## A crystal with a chosen formation energy, picked from crystals of four elements

Question: which of 11 crystals of four elements has a formation energy of −2.87 eV/atom, within 0.10 eV/atom? The formation energy is calculated with optB88-vdW in SIESTA, one candidate at a time.

Earlier calculations give the volume per atom of each candidate:

| candidate | structure | volume per atom (Å³) |
|---|---|---|
| Ga3InB2N6 | P3m1 | 10.589 |
| BaSrZr2O6 | Fm-3m | 14.794 |
| ZnHg6Te6Se | R3m | 34.736 |
| Ba2ZrSnO6 | Fm-3m | 14.898 |
| Rb2ZnNiCl6 | P-3m1 | 24.765 |
| Ga2In2As3P | R3m | 26.343 |
| NiPdPt2Ge4 | Pm | 16.393 |
| LiTa2AgS6 | Cmmm | 20.089 |
| Cu2HgSnSe4 | I-42m | 26.169 |
| BaSn3Pb2O9 | P4/mmm | 14.470 |
| Li2TaNbO6 | C2 | 12.086 |

Earlier results for crystals of four elements show that a larger volume per atom mostly goes with a higher formation energy. This guides the choice.

Starting with Ga2In2As3P gives a formation energy of −0.28 eV/atom. Too high, so the search moves to a smaller volume per atom. Li2TaNbO6 has 12.086 Å³ and gives −2.87 eV/atom. That matches −2.87 eV/atom. Search done after two runs.